Which of the crystals that contain niobium has the wanted maximum zone-centre phonon frequency without LO shift

Here the candidates are 15 crystals that contain niobium, and the target is a maximum zone-centre phonon frequency without LO shift of 231 cm⁻¹ within 20 cm⁻¹. We compute it with PET-OMat-S in UPET for one crystal at a time.

As a guide we use the mean atomic mass, known for all candidates and listed below.

| candidate | mean atomic mass (u) |
|---|---|
| La2NbZnO6 (P4/mmm) | 53 |
| NbMnB2 (Amm2) | 42 |
| NbCrN2 (R-3m) | 43 |
| Nb2CuIr (Pmm2) | 110 |
| Li3NbTe2S2 (Cmm2) | 54 |
| Nb6InSn (Pm-3) | 99 |
| NbSi3C4 (Cmmm) | 28 |
| KNbCuN2 (P-4m2) | 45 |
| NbW2Si5Sn (Cm) | 80 |
| NbFePb2O6 (Pmm2) | 66 |
| Nb3W5 (R32) | 150 |
| NbSbTe5 (Pm) | 122 |
| NbMo (Cmmm) | 94 |
| HfNb2CrC4 (R3m) | 58 |
| ScNbSn4 (I422) | 102 |

Earlier results for crystals that contain niobium show that those with a higher mean atomic mass mostly have a lower maximum zone-centre phonon frequency without LO shift. We use this to decide which candidate to try next.

The first calculation, for Li3NbTe2S2, gives 404 cm⁻¹. The value exceeds the target, so NbW2Si5Sn, with a higher mean atomic mass of 80 u, comes next and gives 393 cm⁻¹. The value exceeds the target. Next is ScNbSn4, with a higher mean atomic mass, namely 102 u. The calculation gives 267 cm⁻¹. A linear estimate from the last two points suggests a mean atomic mass near 108 u. The closest remaining candidate is Nb2CuIr, at 110 u, which gives 220 cm⁻¹. The search ends here, since this is the crystal we wanted.